Tuning the lattice parameter a of RuSi (P2_13) through the pressure

For RuSi (P2_13), we look for the pressure that brings the lattice parameter a to 4.702 Å, allowing a deviation of 0.002 Å, and we do so by running PBE calculations in VASP. In answering this, we are restricted to the settings at which a run can be made, namely 0, 1.5, 3, 4.5 and 6 GPa.

At 0 GPa, the first calculation gives a value of 4.735 Å.

We know that pressure usually shortens the lattice parameters. With the current value too high, this points us toward 3 GPa, and the run there gives 4.713 Å.

By a linear estimate from the last two runs, the target should lie at about 4.5 GPa. The run at 4.5 GPa, the nearest setting available, gives 4.703 Å.

This meets the target of 4.702 Å within the tolerance, which brings the search to an end.